Share of Na replaced by Ag as a control on the band gap of NaLiSe (half-Heusler)

Goal: a band gap of 1.7 eV for NaLiSe (half-Heusler), within 0.1 eV, by choice of share of Na replaced by Ag. The runs are done with PBE in VASP. The calculations can be set up for the following settings and no others: 0, 25, 50, 75 and 100 %.

Starting at 100 % gives 0.2 eV. The first result, taken at an end of the range, was too low. This leaves only one direction open. Running with 75 % gives 0.7 eV. Fitting a straight line to the last two results puts the target near 25 %. The run at 25 %, the nearest setting, gives 1.8 eV. The value is close enough to the target, so the search ends after three runs.

All runs from this section are collected in the following table in the order they were carried out.

<table>
<tr><th>share replaced (%)</th><th>band gap (eV)</th></tr>
<tr><td>100</td><td>0.2</td></tr>
<tr><td>75</td><td>0.7</td></tr>
<tr><td>25</td><td>1.8</td></tr>
</table>